At what biaxial strain in the (001) plane is the volume per atom of BN (zinc blende) equal to 6.2 Å³, within 0.1 Å³? We settle this with r2SCAN calculations in GPAW. Only the settings -1.5, 0, +1.5 and +3 % can actually be computed here.

A first run at +1.5 % comes out at 6.0 Å³. The current value is too low. From physics, stretching a crystal usually gives it more volume, so the search moves on to +3 %. The result is 6.2 Å³. This lands close enough to 6.2 Å³, and we stop.